Among 9 crystals that contain nickel, we look for one whose Fermi velocity comes to 2.276 ×10⁵ m/s, allowing 0.200 ×10⁵ m/s either way. We calculate the Fermi velocity with PBE in SIESTA 5.4.2, one crystal at a time.

The following table gives one value per candidate: its volume per atom, as found in earlier calculations.

```
candidate  structure  volume per atom (Å³)
Co2NiPt         Cmmm                 12.36
NiSi        P6_3/mmc                 15.49
Fe2NiPt         P2/m                 12.84
AlNi2Ag        F-43m                 13.31
Ni2HN          P-4m2                  8.43
FeNiPt2       P4/mmm                 13.78
TiCoNiIr        Pmmm                 12.69
NiCuRu2         Pmmm                 12.71
ZnInNiAs        P3m1                 18.12
```

Earlier results for crystals that contain nickel show that those with a larger volume per atom mostly have a higher Fermi velocity as well. We can use this to guide our choice among the candidates. We start with FeNiPt2, whose Fermi velocity comes out as 3.590 ×10⁵ m/s. Since the value exceeds the target, the next candidate should have a smaller volume per atom. The calculation for Co2NiPt, whose volume per atom is 12.36 Å³, gives 3.115 ×10⁵ m/s. The result is above the target. Moving to a smaller volume per atom leads to Ni2HN, whose volume per atom is 8.43 Å³. The calculation gives 1.805 ×10⁵ m/s. The search has now run its course without finding the crystal it was looking for. Based on the results and the rule we followed, the volume per atom of that crystal should lie between 8.43 Å³ and 12.36 Å³. The remaining candidates all lie outside this range. For reference, the closest result was that of Ni2HN, at 1.805 ×10⁵ m/s.